Using PBE+D3(BJ) in VASP, runs at several settings of the share of Te replaced by S are made until the volume per atom of Sb4Te3Se3 (C2/m) lies within 0.2 Å³ of 29.3 Å³. The available settings are limited to 0, 33.3, 66.7 and 100 %.

The search begins at 33.3 %, with a result of 27.6 Å³.

The value is below the target. Since a single run gives no direction, a second run follows at 66.7 %, with 26.2 Å³.

The last step went in the wrong direction, so the next run is at 0 %, on the other side. It gives 29.2 Å³.

This meets the target of 29.3 Å³ within the tolerance, and no further runs are needed.